Crystals that contain gallium with a desired minimum direct gap

G0W0@PBEsol calculations in VASP, one candidate at a time, are used to find which of 10 crystals that contain gallium reaches a minimum direct gap of 3.874 eV within 0.070 eV. The underlying crystal structures were obtained by relaxation with PBE+D3(BJ). The table gives the known mean atomic mass of every candidate.

| candidate | structure | mean atomic mass (u) |
|---|---|---|
| AlGaO3 | R3m | 29 |
| Ga2SeS | P6_3mc | 63 |
| Ga2TeSe | R3m | 87 |
| Ga3InTeSe3 | P3m1 | 86 |
| Ga3InSe4 | P3m1 | 80 |
| GaInSe2 | R3m | 86 |
| Ga2PBr | R3m | 63 |
| Ga4Se3S | P3m1 | 68 |
| ScGaS3 | P3m1 | 42 |
| GaCuCl4 | P2/m | 46 |

For crystals that contain gallium, earlier results link a higher mean atomic mass mostly to a smaller minimum direct gap. This guides the selection.

1. For Ga4Se3S, the first candidate, the minimum direct gap is 1.677 eV.
2. To raise the result, the next candidate has a lower mean atomic mass: AlGaO3 at 29 u, yielding 3.899 eV.

This crystal is the one sought, and the search ends.